**Finding the right strain along [001] under uniaxial stress for a chosen mean nearest-neighbour distance in TiS2 (Fd-3m)**

The task is to find the strain along [001] under uniaxial stress at which TiS2 (Fd-3m) has a mean nearest-neighbour distance of 2.410 Å, within 0.001 Å, using WC calculations in SIESTA 5.4.2. Here the choice is restricted: a run can be set up at -2.4, -1.6, -0.8 and 0 %, but nowhere else.

To begin with, a calculation at -0.8 % yields 2.405 Å. It is well established that stretching a crystal usually moves its atoms apart. Given that the current value is too low, 0 % is the natural next choice, and it yields 2.410 Å. Close enough: the search is complete.